# Searching crystals that contain silicon for a given band gap

The target is a band gap of 3.0 eV, with a tolerance of 0.2 eV, among 11 crystals that contain silicon. Each candidate is calculated separately with G0W0@PBEsol in VASP. The crystal structures were relaxed with PBE beforehand, and these calculations use those geometries. For each candidate the mean atomic mass is already available, as listed here.

<table>
<tr><th>candidate</th><th>mean atomic mass (u)</th></tr>
<tr><td>SiO2 (P3_221)</td><td>20.0</td></tr>
<tr><td>Si2GeSnO8 (P2/m)</td><td>31.3</td></tr>
<tr><td>SiGe3N4O2 (P1)</td><td>33.4</td></tr>
<tr><td>SnSiO4 (Pmn2_1)</td><td>35.1</td></tr>
<tr><td>SiGeN2O (P2_1)</td><td>28.9</td></tr>
<tr><td>Si11Ge (Cm)</td><td>31.8</td></tr>
<tr><td>Si3PbC4 (P3m1)</td><td>42.4</td></tr>
<tr><td>SiPbO3 (R32)</td><td>56.7</td></tr>
<tr><td>TiSi2O6 (C2)</td><td>22.2</td></tr>
<tr><td>HfSi2PbN4O2 (P1)</td><td>53.0</td></tr>
<tr><td>ZrSiO4 (F-43m)</td><td>30.6</td></tr>
</table>

Among crystals that contain silicon, a higher mean atomic mass has mostly gone with a smaller band gap in earlier results, so the next candidate is chosen accordingly. The first candidate is Si3PbC4, with a band gap of 0.9 eV. To bring the value up, the next candidate has a lower mean atomic mass: SiGe3N4O2 (33.4 u). The result is 5.0 eV. Linearly, the last two results point to a mean atomic mass near 37.8 u. The next candidate is SnSiO4, whose mean atomic mass of 35.1 u is nearest, and it gives 3.6 eV. After three runs, the search ends without a match. Going by the results so far and the rule that guided the search, the crystal we want should have a mean atomic mass between 35.1 u and 42.4 u, but none of the untried candidates falls in that window. The closest result was that of SnSiO4, at 3.6 eV.